The aim is to find which of 9 crystals that contain manganese has a maximum zone-centre phonon frequency without LO shift of 203.62 cm⁻¹, within 20.00 cm⁻¹, calculating one candidate at a time with MACE-MPA-0 in MACE 0.3.16. Each candidate's mean nearest-neighbour distance, taken from earlier calculations, appears in the following table.

| candidate | structure | mean nearest-neighbour distance (Å) |
|---|---|---|
| MnNiF6 | R-3 | 1.863 |
| VMnP2 | Pmn2_1 | 2.339 |
| MnCo4W3P4 | Pm | 2.262 |
| Ti2MnCdO6 | R3 | 1.951 |
| MnCdTe2 | P-3m1 | 2.962 |
| MnFe4CoNi2 | P4/mmm | 2.462 |
| Mn5Fe3Co4 | Pmmm | 2.475 |
| MnGe3Te4 | Cmmm | 2.957 |
| MnFe2Pd3 | Pmmm | 2.687 |

Guiding the choice is a rule from earlier results for crystals that contain manganese: as mean nearest-neighbour distance rises, maximum zone-centre phonon frequency without LO shift mostly falls. A first calculation on MnCo4W3P4 yields 410.10 cm⁻¹. Since the result is too high, MnFe2Pd3 is chosen next for its larger mean nearest-neighbour distance of 2.687 Å, and it gives 207.07 cm⁻¹. Here the result is within the tolerance around the target 203.62 cm⁻¹, so this is the crystal sought.